# Finding a crystal with a given elastic constant C13 among crystals of space group P6_3mc that contain carbon

Among 9 crystals of space group P6_3mc that contain carbon, we looked for a crystal whose elastic constant C13 came to 55.5 GPa, to within 2.0 GPa, running PBEsol in VASP for one candidate at a time. Earlier calculations had already given us the mean nearest-neighbour distance of all the candidates. They are listed here.

```
candidate  mean nearest-neighbour distance (Å)
CuTeCN                                    1.57
Si2GeC3                                   1.90
TiSi2C3                                   1.91
ZrSiC2                                    1.95
Si2SnC3                                   1.92
Si2PbC3                                   1.93
AlInCO                                    1.98
VInC2                                     1.94
SiSnC2                                    1.95
```

We relied on a trend from earlier results for crystals of space group P6_3mc that contain carbon: a larger mean nearest-neighbour distance mostly came with a higher elastic constant C13.

First up was Si2PbC3. Its elastic constant C13 was 57.7 GPa.

It was too high, so we went for a crystal with a smaller mean nearest-neighbour distance. That was Si2SnC3, at 1.92 Å, and it came out at 61.8 GPa.

For Si2SnC3 the value went the wrong way, which showed that mean nearest-neighbour distance did not tell the whole story. The search continued. To bring the value down, the next pick had a smaller mean nearest-neighbour distance. It was Si2GeC3, whose mean nearest-neighbour distance was 1.90 Å, and the result was 55.5 GPa.

That matched 55.5 GPa, which made this the crystal we had been after.